I want to know at what biaxial strain in the (0001) plane the strain normal to the plane of AlGaAsN (P3m1) comes to −0.88 %, within 0.20 %, and I determine this from SevenNet-l3i5 calculations run in SevenNet 0.13.0. Only the following settings can be run: -2, -1, +1 and +2 %.

My first setting was +2 %, which gives −1.65 %.

The value so far is too low. Since a crystal that is stretched in a plane usually gets thinner across it, I moved to +1 %, which gave −0.84 %.

That meets the target within tolerance. I ended the search after two runs.